Calculations with r2SCAN in GPAW 26.7.0 are used to search 9 crystals of space group R32 that contain oxygen for one whose band gap comes to 4.84 eV, allowing a deviation of 0.10 eV, with one candidate calculated at a time. The geometries were not relaxed anew here, but taken from an earlier relaxation with PBEsol.

The search can draw on the mean atomic mass, known for every candidate and set out in the table below.

```
candidate   mean atomic mass (u)
RbBe2BO3F2                    22
GaInO3                        47
LuYAl2O6                      41
AlGaO3                        29
Lu2YScO6                      58
Hg2GePbO6                     78
BaZrGa2O6                     46
ZrCdO3                        50
CdTiO3                        42
```

The choice of candidates is guided by earlier results for crystals of space group R32 that contain oxygen, in which the band gap is mostly smaller where the mean atomic mass is higher. Starting with Lu2YScO6, the calculation gives a band gap of 3.48 eV. Since this is too low, a crystal with a lower mean atomic mass is taken next: GaInO3, with a mean atomic mass of 47 u, which gives 2.27 eV. The result for GaInO3 moved away from the target, contrary to the rule of thumb, which shows that the mean atomic mass is not all that counts. The search nevertheless continues. Because the value is below the target, AlGaO3 is tried next, since its mean atomic mass of 29 u is lower. It returns 4.83 eV. This crystal is therefore the one that was sought, and the search ends here.